The question addressed here is what biaxial strain in the (010) plane gives InTlTeSe (Ima2) a mean nearest-neighbour distance of 2.8869 Å, allowing a deviation of 0.0010 Å. It is answered by calculations with PBEsol in GPAW. The available settings are limited to -2, -1, 0, +1 and +2 %.

The first run, at -1 %, gives 2.8711 Å. So far the value is too low. It is known that stretching a crystal usually moves its atoms apart. The search therefore continues with 0 %, and the result is 2.8804 Å. Fitting a straight line to the two most recent points suggests about +0.7 %. The closest setting that can be used is +1 %, where the result is 2.8836 Å. According to a straight line through the last two values, the target should be met at roughly +2.0 %. The run at +2 %, the nearest setting available, gives 2.8873 Å. This agrees with the target of 2.8869 Å within the tolerance, and the search ends after four runs.